**Search among crystals of space group P2_1 for a specified bulk modulus**

Among 9 crystals of space group P2_1, a crystal with a bulk modulus of 240 GPa ± 6 GPa is sought. Candidates are calculated one after another using MACE at the MACE-MPA-0+D3(BJ) level.

The following values of mean nearest-neighbour distance were taken from earlier calculations on the candidates.

```
candidate  mean nearest-neighbour distance (Å)
SiGeSn2O8                                 1.88
CaLiSiHO4                                 1.59
NiRuSi2                                   2.34
YTaO4                                     2.04
SiGeN2O                                   1.70
YNbO4                                     2.04
CoIrSi2                                   2.34
Hf2AsBrO2                                 2.27
CaLiGeHO4                                 1.64
```

Among crystals of space group P2_1, a larger mean nearest-neighbour distance has mostly been found together with a higher bulk modulus in earlier results, and the search is guided accordingly.

1. CaLiSiHO4 was calculated first and yielded 82 GPa.
2. To bring the value up, the next pick had a larger mean nearest-neighbour distance. It was Hf2AsBrO2, whose mean nearest-neighbour distance was 2.27 Å, and the result was 127 GPa.
3. Being below the target, the result points to a larger mean nearest-neighbour distance. For NiRuSi2 (mean nearest-neighbour distance 2.34 Å), the calculation gave 240 GPa.

With this result inside the tolerance, the search among the crystals was concluded after three runs.